In this example we search for a value of the biaxial strain in the (001) plane. At that value, the Poisson's ratio of GaP (zinc blende) should be 0.2382, give or take 0.0010. We use PBEsol in Quantum ESPRESSO for every run. Keep in mind that only a few settings are available. They are -1.6, -0.8, 0, +0.8 and +1.6 %.

First we try 0 %. We obtain 0.2428. We are too high. A single run cannot show the right direction. The second run, at +1.6 %, gives 0.2289.

Draw a straight line through the last two runs. It reaches the target at about +0.53 %. The nearest available setting is +0.8 %, which gives 0.2354. The settings 0 % and +0.8 % are neighbours. The target of 0.2382 lies between their results. Neither result is within the tolerance, though. The closer one is +0.8 %, with 0.2354. A straight line between the two results reaches the target at about +0.50 %.